Question: at which pressure does CdPbS2 (P4/mmm) reach a lattice parameter a of 3.9739 Å, to within 0.0070 Å? The answer comes from CHGNet 0.3.0 calculations run in the chgnet package. The available runs cover 0, 1.5, 3 and 6 GPa, and nothing in between or beyond.

At 0 GPa, the first result is 4.1109 Å. So far the result is too high. We know that pressure usually shortens the lattice parameters, so the search moves to 3 GPa. That run gives 4.0237 Å. The last two points, joined by a straight line, hit the target at about 4.7 GPa. At 6 GPa, the nearest setting on offer, the result is 3.9743 Å. This lands within the tolerance around the target of 3.9739 Å, so no further runs are needed.